Calculations with PBE in VASP 6.6.1 were used to find at which biaxial strain in its plane the ionisation energy of GeSe (single layer) came to 4.919 eV, within 0.040 eV. Only -3, -1.5, 0, +1.5 and +3 % were available as settings for the runs.

The first run, at +1.5 %, gave 4.755 eV. The value was below the target. With only one run the direction was unknown, so a second run followed at -1.5 %, giving 4.361 eV. A straight line through the last two runs reached the target at about +2.7 %. The nearest available setting was +3 %, which gave 4.946 eV. That value was close enough to 4.919 eV, and the search stopped there, having taken three runs.